The aim is a band gap of 1.447 eV for Mg2CdHgTe4 (Cm), within 0.030 eV. The thickness of a film with (010) faces required is searched for with PBE in VASP 6.6.1. No settings other than 4.7, 7, 9.3 and 11.7 Å were considered in the runs.

At 7 Å, the first run yields 1.632 eV. Too high a value is obtained, so a second run is made at 4.7 Å to establish the direction. The result is 2.069 eV. The direction was wrong, so the setting is changed to 9.3 Å, on the opposite side. At 9.3 Å, 1.578 eV is obtained. Since the last step fell short, the setting is moved further in the same direction, to 11.7 Å. This yields 1.452 eV. This is within the tolerance, and the search is ended.